Finding a crystal with a given band gap among single layers that contain bromine

In this exercise, we search 12 single layers that contain bromine for one with a band gap of 2.81 eV, to within 0.10 eV. Each candidate is calculated separately with PBE+D3(BJ) in VASP. Earlier calculations give the mean nearest-neighbour distance of each candidate, listed in the table below.

| candidate | mean nearest-neighbour distance (Å) |
|---|---|
| TiPBr | 2.48 |
| Sb2S2IBr | 2.66 |
| V2BrClO2 | 2.11 |
| PbIBr | 3.12 |
| VBrClO | 2.13 |
| Re3Te2Se2Br | 2.57 |
| In2BrClO2 | 2.31 |
| ScNbBr2N2 | 2.26 |
| InSb2Se4Br | 2.71 |
| HfTiAs2Br2 | 2.59 |
| Ti2BrN2F | 2.10 |
| InBr3 | 2.71 |

We pick candidates with one trend in mind. In earlier results for single layers that contain bromine, a larger mean nearest-neighbour distance mostly came with a larger band gap.

We start with Sb2S2IBr. Its band gap is 1.80 eV.

The value is too low, so we choose PbIBr, which has a larger mean nearest-neighbour distance of 3.12 Å. The calculation gives 2.76 eV.

We are within the tolerance now, so the search stops here with this crystal after two runs.